Starting from 11 films with (010) faces that contain silicon, candidates were calculated one by one with PBE in VASP to find one with a work function of 4.38 eV, within 0.04 eV. Values of the mean nearest-neighbour distance were available from earlier calculations for all candidates. They are collected in the table below.

```
candidate         crystal structure                     film  mean nearest-neighbour distance (Å)
Si2C(010)                      C2/m                    4.8 Å                               1.7414
TiPtSi2(010)                      –  13 Å, Pt at the surface                               2.4906
Ca2AgSi(010)                   Amm2                    3.9 Å                               2.7749
Ni2Pd2Si3Sn(010)                  –  11 Å, Sn at the surface                               2.3916
ZrHfCo4Si4(010)                C2/m                    5.6 Å                               2.3346
YbZrSi2(010)                   Amm2                    6.1 Å                               2.6385
TiSi(010)                      Cmmm                    8.4 Å                               2.6334
ZrHfSi2(010)                 P2_1/m                    3.8 Å                               2.5752
CoNiSiGe(010)                Pmc2_1                   11.8 Å                               2.2885
CoAuSi2(010)                 Pmc2_1                   12.0 Å                               2.3338
VCoSi(010)                     Pnma                    3.6 Å                               2.2494
```

Among films with (010) faces that contain silicon, a larger mean nearest-neighbour distance mostly went with a smaller work function in earlier results, and the search made use of this.

1. The search started from TiSi(010), which gave 3.60 eV.
2. This was too low, so a crystal with a smaller mean nearest-neighbour distance came next: CoAuSi2(010), with a mean nearest-neighbour distance of 2.3338 Å. It gave 4.35 eV.

This crystal met the target of 4.38 eV and was therefore the one sought.